Searching among films that contain aluminium for a target minimum direct gap

Which of these 10 films that contain aluminium has a minimum direct gap of 1.02 eV, within 0.08 eV? To answer that, the candidates were calculated one at a time with PBE in GPAW 26.7.0.

We already have the mean nearest-neighbour distance of each candidate from previous calculations. They are:

| candidate | crystal structure | film | mean nearest-neighbour distance (Å) |
|---|---|---|---|
| AlInS3(11-20) | R3c | 12.7 Å | 2.3766 |
| YAl3N4(11-20) | P3m1 | 6.5 Å | 1.8903 |
| GaAlSb2(010) | Cm | 11.0 Å | 2.7799 |
| Al2InAs2P(100) | Imm2 | 4.1 Å | 2.4058 |
| Al2GaAs3(100) | Imm2 | 4.1 Å | 2.4229 |
| BaAl2Si2(010) | Pnma | 8.5 Å | 2.6365 |
| AlGa2SbAs2(100) | Imm2 | 4.2 Å | 2.4758 |
| Al2CuAgO4(11-20) | P-6m2 | 4.4 Å | 1.8534 |
| TaAlO4(110) | C2/m | 3.6 Å | 1.8583 |
| LiAlS2(11-20) | R3m | 7.6 Å | 2.2309 |

A helpful pattern from earlier work on films that contain aluminium is that those with a larger mean nearest-neighbour distance mostly have a smaller minimum direct gap. We can use that to decide which candidate to try. I started with TaAlO4(110), which gives 4.21 eV. The result is above the target. I therefore moved to a crystal with a larger mean nearest-neighbour distance, namely GaAlSb2(010) (2.7799 Å), which gives 0.71 eV. Drawing a straight line through the last two points, the target should lie near a mean nearest-neighbour distance of 2.6983 Å. The closest remaining candidate is BaAl2Si2(010) at 2.6365 Å, which gives 0.51 eV. This time the rule of thumb failed: BaAl2Si2(010) ended up further from the target. Clearly there is more to it than the mean nearest-neighbour distance, but the search continues. Since the value falls short, the next candidate is AlGa2SbAs2(100), whose mean nearest-neighbour distance of 2.4758 Å is smaller. The result is 1.05 eV. This crystal is the answer, since its result is within the tolerance of the target.